# Progress on screening crystals that contain thallium by density

This search goes through 16 crystals that contain thallium looking for a density of 6.58 g/cm³, within 0.10 g/cm³. We run r2SCAN in the unnamed code on one candidate at a time. For guidance we have the mean atomic mass of all candidates, as follows:

| candidate | structure | mean atomic mass (u) |
|---|---|---|
| In3TlBi3Sb | Amm2 | 162.2 |
| TlCuSe2 | I-42d | 106.5 |
| InTlS2 | I222 | 95.8 |
| Cs2InTlF6 | Fm-3m | 69.9 |
| Ti12TlCd2Sn | P-6m2 | 70.1 |
| CaTl | CsCl type | 122.2 |
| Tl2SiF6 | Fm-3m | 61.2 |
| In2Tl2IBr2Cl | P4mm | 120.1 |
| TlCuO2 | R-3m | 75.0 |
| KTlO | C2/m | 86.5 |
| KTl2Bi3S6 | C2/m | 105.6 |
| TlBi | zinc blende | 206.7 |
| Ti12TlSnPb2 | P-6m2 | 82.0 |
| Tl2SnCl6 | Fm-3m | 82.2 |
| TlAs | CsCl type | 139.7 |
| MgScTlAg | F-43m | 95.4 |

Among crystals that contain thallium, a higher mean atomic mass has mostly gone with a higher density in earlier results, so that is our guide here. Starting with Tl2SiF6, we get a density of 6.08 g/cm³. To bring the value up to the target, we chose a crystal with a higher mean atomic mass, namely TlCuO2 at 75.0 u. The result is 8.16 g/cm³. Drawing a straight line through the two latest results, the target should sit at a mean atomic mass of roughly 64.5 u. Among those left, Cs2InTlF6 is nearest at 69.9 u. Its result is 5.49 g/cm³. The result is below the target, so the next pick has a higher mean atomic mass. That is Ti12TlCd2Sn, with 70.1 u, and it gives 6.52 g/cm³. That matches the target of 6.58 g/cm³, so this crystal is our answer and the search is done.